At what pressure does the mean nearest-neighbour distance of Ti9Nb (P-6m2) reach 2.7131 Å, to within 0.0090 Å? This is answered with a series of CHGNet 0.3.0 calculations in the chgnet package. The permitted settings are fixed at 0, 5, 10 and 20 GPa, and no other values can be requested.

We start at 0 GPa, which gives 2.8938 Å. Because pressure usually brings the atoms closer together and the current value is too high, the workflow selects 5 GPa as the next setting. It returns 2.8458 Å. Drawing a straight line through the two most recent points suggests about 18.8 GPa. The closest setting that can be used is 20 GPa, yielding 2.7131 Å. As this falls within the tolerance, the search is complete after three runs.